For SrCe2PbO6 (R3), the aim is to find the biaxial strain in the (11-20) plane at which the effective hole mass becomes 3.515 mₑ, within 0.090 mₑ. This was done with PBEsol, using VASP. I should say that runs are possible at -3, -2, -1 and 0 % and at nothing in between.

The first run was at 0 %, with a result of 4.243 mₑ. Next comes −2 %, with a result of 3.237 mₑ. The reason for this choice is that the first run, at an end of the available settings, gave a value that was too high, which leaves only one side open. A straight line through the last two runs reaches the target at about −1.4 %. The nearest setting available is −1 %, which gave 3.709 mₑ. The closest result comes from −1 %, at 3.709 mₑ, and it still lies outside the tolerance. The target of 3.515 mₑ sits between the results for −2 % and −1 %, two neighbouring settings, and a straight line between those results would reach it at about −1.4 %.